We want the biaxial strain in the (010) plane at which the band gap of TiO2 (P2_1/c) reaches 2.281 eV, within 0.008 eV, and we find it with revPBE calculations in SIESTA 5.4.2. The runs are limited to -1.5, -1, -0.5 and 0 %, and nothing in between.

We begin with -1 %, which gives 2.221 eV. That is too low, and one run doesn't tell us which way to go, so we try 0 % next, which gives 2.322 eV. A straight line through the last two runs hits the target at about -0.41 %. The nearest setting we can use is -0.5 %, and it gives 2.286 eV. That is within the tolerance, so we stop here after three runs.